**Finding the biaxial strain in the (0001) plane that gives Nb4PC2S (P-6m2) a chosen in-plane stress**

The aim is to find the biaxial strain in the (0001) plane at which Nb4PC2S (P-6m2) has an in-plane stress of 2.255 GPa, within 0.500 GPa. The runs use SevenNet-l3i5 in SevenNet. The possible settings are -2.4, -1.2, +1.2 and +2.4 %. Values between them were not calculated.

A first calculation at +2.4 % yields 4.964 GPa.

So far the value was too high. The search moved to +1.2 % because more stretching needs more tensile stress. This run gave 2.470 GPa. The value is within the tolerance of the target, so the search stopped.